## Tuning the density of RuMo (WC type) by biaxial strain in the (0001) plane

The question is at which biaxial strain in the (0001) plane the density of RuMo (WC type) reaches 11.638 g/cm³, within 0.030 g/cm³. I answer it with PET-OMAD-S calculations in UPET. The set of settings I can compute is fixed to -1.2, 0, +1.2 and +2.4 %, and no other setting can be checked.

I begin with a run at 0 % and obtain 11.451 g/cm³.

The result so far is too low. Since stretching a crystal usually lowers its density, I move to -1.2 %, which gives 11.625 g/cm³.

That meets the target of 11.638 g/cm³ within the tolerance, and the search ends after two runs.